**Screening crystals of four elements by band gap**

Using HSE06 in VASP, we calculate the band gap of 11 crystals of four elements one after another until one reaches 1.137 eV within 0.200 eV. We use crystal structures that were previously relaxed with PBE. The following table gives the mean atomic mass of each candidate, available before the search.

```
candidate,structure,mean atomic mass (u)
Sc2GeTe2Se2,Imm2,82.24
Ga2B3SbN6,P3m1,31.47
ZrHfGe2O8,I-4,45.25
RbLiSO,P3m1,35.12
Ge2SnTe2Se,P3m1,99.69
AlGa2B2P5,R3m,34.29
ZrHfTaN3,P-3m1,82.11
YNbSi2O8,I-4m2,30.50
Al4SbAs2P,P3m1,51.31
YAlIn2N4,Cm,50.19
Al4GaBN6,P3m1,22.71
```

Earlier results for crystals of four elements show that those with a higher mean atomic mass mostly have a smaller band gap, and this trend guides the choice among the candidates.

For ZrHfGe2O8, the first candidate, we obtain a band gap of 5.730 eV. To bring the value down, we select Ge2SnTe2Se, whose mean atomic mass of 99.69 u is higher, and obtain 0.778 eV. This is too low, so we turn to a crystal with a lower mean atomic mass: Sc2GeTe2Se2, with 82.24 u, gives 1.074 eV. With this result, the search finds the crystal that matches the target of 1.137 eV.